For ZnO (zinc blende), the biaxial strain in the (111) plane is sought at which the volume per atom equals 11.854 Å³ to within 0.030 Å³. Each run uses LDA in CP2K. The available settings are limited to -1.5, 0, +1.5 and +3 %.

We start at 0 %, which gives 11.501 Å³. The value so far is too low. Since stretching a crystal usually gives it more volume, the next setting is +3 %, which gives 11.867 Å³. The result lies within the tolerance, so the search stops here.